We are looking among 12 crystals that contain zinc for one with a formation energy of −0.61 eV/atom, to within 0.06 eV/atom. Each candidate is calculated separately with vdW-DF-cx in SIESTA.

The table below lists the mean atomic mass of each candidate, which is already known.

| candidate | mean atomic mass (u) |
|---|---|
| ZnBe3Te2S2 (R3m) | 51.47 |
| Zn3Hg5Se7S (R3m) | 111.50 |
| Mg5Zn2Se7 (Immm) | 57.51 |
| ZnGeN2 (R3m) | 41.51 |
| Zn5Cd2O7 (R3m) | 47.41 |
| ZnCd3O4 (Pmm2) | 58.33 |
| Mg3Zn2O5 (R-3m) | 28.37 |
| HgZnTe2 (R-3m) | 130.29 |
| Li2ZnSnS4 (I-4) | 40.78 |
| ZnSnN2 (P-6m2) | 53.03 |
| ZnPbS2 (Cm) | 84.17 |
| Hf3Zn (Pmm2) | 150.21 |

Earlier results tell us that for crystals that contain zinc, the formation energy is mostly higher when the mean atomic mass is higher. That guides the choice here. For HgZnTe2, the first candidate, the formation energy is −0.14 eV/atom. That is too high, so next we take a crystal with a lower mean atomic mass: Zn3Hg5Se7S, whose mean atomic mass is 111.50 u. It gives −0.36 eV/atom. From the two latest results, a straight line gives a mean atomic mass of roughly 90.15 u. Among those left, ZnPbS2 is nearest with 84.17 u, and its result is −0.66 eV/atom. That is within the tolerance, so this is the crystal we were looking for.